## Strain along [0001] under uniaxial stress needed for a given band gap in GaInP2 (P3m1)

This search varies the strain along [0001] under uniaxial stress for GaInP2 (P3m1). The target is a band gap of 0.563 eV, give or take 0.010 eV. The calculations use PBEsol in VASP. Calculations can be done for 0, +1.2, +2.4 and +3.6 % and for no other setting.

At 0 %, the first run yields 0.607 eV. The first run at an extreme setting gave a value that was too high. This leaves settings on one side only. We therefore try +1.2 %. The result is 0.567 eV. This is within the tolerance of the target, 0.563 eV. The search ends here, after two runs.